We look for a crystal among 10 films that contain fluorine whose ionisation energy is 6.67 eV, to within 0.20 eV. Each candidate is calculated separately with LDA, using GPAW. Structural relaxation was done beforehand, with r2SCAN. For each candidate, the band gap is known from previous calculations, as listed here.

| candidate | crystal structure | film | band gap (eV) |
|---|---|---|---|
| Ca2SF2(10-11) | P-3m1 | 9.0 Å | 1.09 |
| K2SiF6(110) | Fm-3m | 8.6 Å | 6.52 |
| RbAsF6(11-20) | R-3 | 7.6 Å | 5.42 |
| BeF2(0001) | P3_121 | 10.6 Å | 6.59 |
| RbNaF2(110) | P4/mmm | 13.2 Å | 4.52 |
| Cs2PtH3F3(110) | Fmm2 | 12.4 Å | 2.26 |
| CaF2(111) | fluorite | 18.8 Å | 6.74 |
| BaCdAsF(100) | P4/nmm | 8.8 Å | 0.81 |
| PbF2(001) | Pnma | 7.6 Å | 4.30 |
| GaInF6(11-20) | R-3 | 12.9 Å | 3.10 |

To guide the choice, we rely on a trend seen in earlier results for films that contain fluorine: where the band gap is larger, the ionisation energy is mostly higher as well. The first candidate is BeF2(0001). Its ionisation energy comes out as 9.22 eV. Too high. The next candidate should have a smaller band gap, so we take PbF2(001), whose band gap is 4.30 eV. Result: 6.54 eV. That meets the target of 6.67 eV, so the search stops with this crystal.